Finding the pressure that gives CoNi3SiGe (P3m1) the wanted density

Problem: at which pressure does the density of CoNi3SiGe (P3m1) reach 8.692 g/cm³, to within 0.020 g/cm³? We answer this with r2SCAN calculations in VASP 6.6.1. Keep in mind that calculations are available only at 0, 3, 6 and 9 GPa, so the answer has to be one of these settings.

A first run at 0 GPa gives 8.464 g/cm³.

So far the result is too low. Recall that pressure raises the density. Following that, we try 6 GPa next and obtain 8.688 g/cm³. The target is met within the tolerance, and the search is complete.